The question for SiGeSn (Cm) is at which share of Sn replaced by Pb its volume per atom reaches 27.1 Å³, within 0.1 Å³. We answer it with MACE-MPA-0 calculations in MACE. The setup allows runs at 0, 25, 50, 75 and 100 % only, and nothing in between.

The search begins at 0 %, with a result of 25.8 Å³. The first run already used the setting at the end of the range, and its value came out too low. Only settings on one side remain, so the next run used 25 %, which gave 26.3 Å³. Drawing a straight line through the last two results puts the target at roughly 65 %. The next run was therefore at 75 %, the nearest available setting, and gives 27.1 Å³. That result falls inside the tolerance, and the search ends after three runs.